Screening of crystals that contain cadmium for mean nearest-neighbour distance

Calculations with PBEsol+U in VASP are used to search 15 crystals that contain cadmium for a mean nearest-neighbour distance of 2.18 Å, within 0.04 Å. One candidate is calculated at a time. The mean atomic mass of each candidate is already known and is listed below.

| candidate | mean atomic mass (u) |
|---|---|
| ZnCd2Br4F2 (P4/mmm) | 72.0 |
| Cd2TeS (R3m) | 96.1 |
| Mg2ZnCdTe4 (P3m1) | 92.1 |
| Zn5CdS6 (P3m1) | 52.6 |
| Mg2ZnCdO4 (P3m1) | 36.3 |
| MgZnCdO3 (Cm) | 41.7 |
| CdO (wurtzite) | 64.2 |
| GdCd (CsCl type) | 134.8 |
| Zn4CdSe4S (Imm2) | 72.2 |
| CdAg (CsCl type) | 110.1 |
| SrZnCdAs2 (P3m1) | 83.1 |
| Mg3Cd2O5 (I4/mmm) | 37.8 |
| ZnCdW2O8 (P2) | 56.1 |
| ZnGa4CdO8 (F-43m) | 41.8 |
| Cr2CdSe4 (spinel) | 76.0 |

Among crystals that contain cadmium, a higher mean atomic mass has in earlier results mostly gone with a larger mean nearest-neighbour distance. The choice of candidates is guided accordingly.

The first candidate is Cd2TeS, whose mean nearest-neighbour distance comes out as 2.60 Å. To lower the result, the next crystal has a lower mean atomic mass: CdO, at 64.2 u. Its calculation gives 2.19 Å. This is the crystal in question, and no further candidates are examined.